# WMoSe2S2 (R3m): lattice parameter c controlled by pressure

Target: a lattice parameter c of 36.24 Å ± 0.06 Å for WMoSe2S2 (R3m). Setting varied: pressure. Method: PBE+D3(BJ), run in VASP. The accessible settings are limited to 0, 1, 2 and 3 GPa.

The first run, at 0 GPa, gives 37.14 Å. So far the value is too high, and pressure usually shortens the lattice parameters. Hence the next run uses 1 GPa. Result: 36.65 Å. A straight line through the last two runs reaches the target at about 1.8 GPa. The nearest available setting is 2 GPa, which gives 36.27 Å. The result is close enough to 36.24 Å, and the search is complete after three runs.